The question was at which share of Al replaced by Ga the transverse speed of sound of AlAs (zinc blende) reaches 2.75 km/s, within 0.03 km/s. I answered it with PET-OMat-S+D3(BJ) calculations in UPET. The setup allows runs at 0, 25, 50, 75 and 100 %, but not at any other setting.

First I tried 75 % and got 2.86 km/s. Since the value was too high and a single run gives no direction, I tried 50 % next and got 2.98 km/s. A straight line through the last two runs reaches the target at about 98 %. The nearest setting available is 100 %, which gave 2.74 km/s. This lands close enough to the target of 2.75 km/s, and the search ended after three runs.

All of the runs above are collected here in the order I ran them.

| share replaced (%) | transverse speed of sound (km/s) |
|---|---|
| 75 | 2.86 |
| 50 | 2.98 |
| 100 | 2.74 |